The task is to find the shear strain between [010] and [001] at which V3GeTe5Se (Fmm2) has a mean nearest-neighbour distance of 2.6991 Å, within 0.0010 Å. Each trial is a PBE calculation in VASP. It should be borne in mind that the computations are limited to 0, +1.5, +3 and +4.5 %.

At +3 % the calculation gives 2.7085 Å. We are above the target, but with only one point we cannot say which way to move. A run at +1.5 % gives 2.7168 Å. A straight line through the last two runs reaches the target at about +4.7 %. The nearest available setting is +4.5 %, which gives 2.6994 Å. This lies within the tolerance, so we are finished after three runs.